The task is to find which of 10 crystals of space group C2/m has a minimum direct gap of 0.991 eV, within 0.090 eV. The minimum direct gap is calculated with LDA in FLEUR, one candidate at a time. Before these calculations were made, the structures were relaxed with PBEsol, a different method. Before any calculation, we have the mean atomic mass of each candidate, as listed below.

| candidate | mean atomic mass (u) |
|---|---|
| KHgS | 91 |
| KHgTe | 122 |
| Mg3ZnS4 | 33 |
| AlInCu2O4 | 42 |
| Hf4SnO10 | 66 |
| Bi4PBrO4 | 101 |
| K4AlAgSn2 | 66 |
| GeSn3O8 | 46 |
| Mg3ZnO4 | 25 |
| Mg3ZnSe4 | 57 |

Earlier results for crystals of space group C2/m show that those with a higher mean atomic mass mostly have a smaller minimum direct gap. This guides the choice of the next candidate. The first candidate is Mg3ZnS4, whose minimum direct gap comes out as 1.788 eV. This is too high, so the next candidate should have a higher mean atomic mass: Mg3ZnSe4, with a mean atomic mass of 57 u. It gives 0.983 eV. Its result lies within the tolerance of the target, so this is the crystal sought, found after two runs.